### Tuning of the volume per atom of Si2N2O (Cmc2_1) by pressure

The pressure at which the volume per atom of Si2N2O (Cmc2_1) reaches 11.443 Å³ within 0.030 Å³ is sought. It is determined by LDA calculations with Quantum ESPRESSO 7.5. Only 0, 1.5, 3 and 6 GPa are supported as settings for new runs.

The calculation at 0 GPa yields 11.752 Å³. It is known that pressure lowers the volume per atom. With the current value too high, 3 GPa was therefore chosen next, and 11.457 Å³ was obtained. Since the target is reached within the tolerance, the search is complete.